The task is to find, among 9 crystals that contain oxygen, one with an elastic constant C44 of 78 GPa ± 2 GPa. The candidates are calculated one after another with PBE in the unnamed plane-wave code. The table below gives the formation energy of every candidate, taken from earlier calculations.

```
candidate,structure,formation energy (eV/atom)
GaPb2SbO6,P4/mmm,-1.2987
MgZnGe2O6,R3,-1.8161
ZnCdO2,P3m1,-1.1668
LaGaBi2O6,R3,-1.8122
KBa4P3O,I4/mcm,-1.3143
AgNbO3,Fd-3m,-1.7988
Sr2ScVO6,I4/m,-2.9529
AlGaIn2O6,R3,-1.9219
HfAl2PbO6,P4/mmm,-2.4416
```

For crystals that contain oxygen, earlier results suggest that a higher formation energy usually comes with a lower elastic constant C44, so the choice follows that trend.

We start with HfAl2PbO6, which gives 130 GPa. A candidate with a higher formation energy should bring the value down. The next one is KBa4P3O, whose formation energy is −1.3143 eV/atom, and it gives 17 GPa. Linear estimate from the last two results: the target should lie at a formation energy near −1.9228 eV/atom. The closest remaining candidate is AlGaIn2O6, with −1.9219 eV/atom. Its result is 68 GPa. Taken together, the results so far and the rule that guided the search place the wanted crystal at a formation energy between −2.4416 eV/atom and −1.9219 eV/atom. None of the untried candidates falls in that range, so the search ends without a match. The closest result was that of AlGaIn2O6, at 68 GPa.